This search asks which of 12 crystals of three elements reaches an effective electron mass of 0.74 mₑ, within 0.04 mₑ. The effective electron mass is computed for a single candidate at each step, with GLLB-SC in GPAW. Before these calculations, all structures had been relaxed with PBE. For each candidate, the minimum direct gap is known from earlier calculations and appears below.

```
candidate	structure	minimum direct gap (eV)
ZnSn5Se6	R3	1.17
MgCdS2	R-3m	3.01
Al5GaN6	P3m1	5.23
LiCuO	I4/mmm	3.09
Al2GaSb3	P3m1	0.80
Mg3HgS4	P3m1	2.52
KInTe2	I4/mcm	2.12
Cs3Sb2Cl9	P321	3.92
Cd3HgS4	P3m1	1.43
MgCO3	R-3c	8.91
Sc2InN3	P-3m1	2.46
Al5InN6	P3m1	2.58
```

Among crystals of three elements, a larger minimum direct gap has mostly gone with a larger effective electron mass in earlier results, which helps us decide what to try.

First up is ZnSn5Se6. Its effective electron mass is 0.55 mₑ.

That is too low, so the next candidate should have a larger minimum direct gap: KInTe2, with 2.12 eV. It gives 0.32 mₑ.

This time the rule of thumb fails: KInTe2 takes us further from the target, which shows that the minimum direct gap alone does not decide the outcome. We continue. With the result below the target, the next choice is LiCuO, which has a larger minimum direct gap of 3.09 eV. Its result is 0.76 mₑ.

This is close enough, so the search ends with this crystal after three runs.